This entry records the search for the pressure at which the density of GeSe (rock salt) reaches 6.042 g/cm³, within 0.020 g/cm³. Each run is a PBEsol calculation performed in SIESTA 5.4.2. Calculations are available only at the following settings: 0, 1.5, 3, 4.5 and 6 GPa.

At 1.5 GPa, the initial calculation yields 5.764 g/cm³. So far the result is too low. It is known that pressure raises the density. The search therefore moves to 3 GPa, which yields 5.879 g/cm³. A linear estimate based on the last two results places the target near 5.1 GPa. The closest setting that can be used is 4.5 GPa, and it yields 6.004 g/cm³. The direction of the last step was correct, but its size was too small. Continuing in the same direction, the run at 6 GPa gives 6.106 g/cm³. No available setting meets the tolerance. The target of 6.042 g/cm³ lies between the results for the neighbouring settings 4.5 GPa and 6 GPa, but neither is close enough. The closer of the two is 4.5 GPa, with 6.004 g/cm³. Linear interpolation between the two results reaches the target at about 5.1 GPa.